### Which share of As replaced by C gives GaAs (wurtzite) the lattice parameter a we want

I search for the share of As replaced by C that gives GaAs (wurtzite) a lattice parameter a of 4.07 Å, within 0.01 Å. The runs use PBE in GPAW. I can run the calculations at 0, 5.56, 12.5 and 25 % and at no other settings.

The first result, at 5.56 %, is 4.02 Å. Too low so far, and one point does not show which way to move. A second run at 12.5 % gives 3.96 Å. That moves away from the target, so I turn around and run 0 %. It gives 4.07 Å. This meets the target 4.07 Å within the tolerance, so no further runs are needed.